This section seeks the pressure that brings the volume per atom of Al2PN (P-6m2) to 15.439 Å³, within 0.060 Å³. The calculations are done with PBE+D3(BJ) in VASP 6.6.1. Only the settings 0, 2, 4 and 6 GPa were available for the runs.

With 4 GPa as the first setting, the result is 15.071 Å³. It is known that pressure lowers the volume per atom. With the present value too low, the next run therefore uses 2 GPa, which yields 15.470 Å³.

This is within the tolerance, so the search ends here. Exactly 15.439 Å³ would follow, by interpolation between the runs, at about 2.16 GPa.